The target is a band gap of 1.697 eV for B2TeS2 (I4_1md), within 0.006 eV. The setting to vary is the strain along [110] under uniaxial stress. Each run uses revPBE in SIESTA. The geometries used here were relaxed with another method, PBE. The choice of setting is limited to -3.6, -2.4, -1.2 and 0 %.

At −3.6 %, the first run gives 1.632 eV.

The first value was too low, and it came from an end setting. Only one direction is open. The next run uses −1.2 % and gives 1.713 eV.

Between −3.6 % and −1.2 % the target is crossed. The next setting is −2.4 %. It gives 1.693 eV.

This meets the target 1.697 eV. No further runs are needed.

For reference, the table below shows each run in turn.

| strain (%) | band gap (eV) |
|---|---|
| −3.6 | 1.632 |
| −1.2 | 1.713 |
| −2.4 | 1.693 |